Picking a crystal from crystals that contain barium by its formation energy

One of 14 crystals that contain barium is wanted with a formation energy of -2.9255 eV/atom, within 0.1000 eV/atom. Candidates are calculated one at a time with r2SCAN, using VASP.

What earlier calculations tell us about the mean nearest-neighbour distance of the candidates is summarised in this table.

| candidate | structure | mean nearest-neighbour distance (Å) |
|---|---|---|
| Ba3ZrSn2O9 | Cmmm | 2.24 |
| Ba2AgSb | Heusler | 3.60 |
| Ba3Ta2SnO9 | P6_3/mmc | 2.17 |
| BaSrTi2Te6 | P-6m2 | 2.98 |
| BaYFe2O5 | P4/mmm | 2.13 |
| Ba3CaNb2O9 | P6_3/mmc | 2.16 |
| BaPdTe | I4_1md | 2.99 |
| BaPbPI | Pmm2 | 2.98 |
| BaSr2Ti3O9 | Cmmm | 2.12 |
| BaPbO2 | P4/mmm | 2.68 |
| BaNbNO2 | P4mm | 2.11 |
| BaSrHfSnO6 | R-3m | 2.22 |
| BaTaO3 | P6_3/mmc | 2.20 |
| Ba2SO | P4/mmm | 3.03 |

Earlier results for crystals that contain barium offer a useful guide: among them, a larger mean nearest-neighbour distance mostly goes with a higher formation energy. That pattern shapes the choice of which candidate to try. To start with, BaSr2Ti3O9 is calculated and gives -3.4788 eV/atom. That is too low, so the next candidate should have a larger mean nearest-neighbour distance: BaSrHfSnO6, with 2.22 Å. It gives -3.1223 eV/atom. Joining the last two results with a straight line points to a mean nearest-neighbour distance of about 2.28 Å. Among those still untried, Ba3ZrSn2O9 (2.24 Å) is nearest, and its result is -2.8975 eV/atom. This is within the tolerance of the target value, so this crystal is the answer.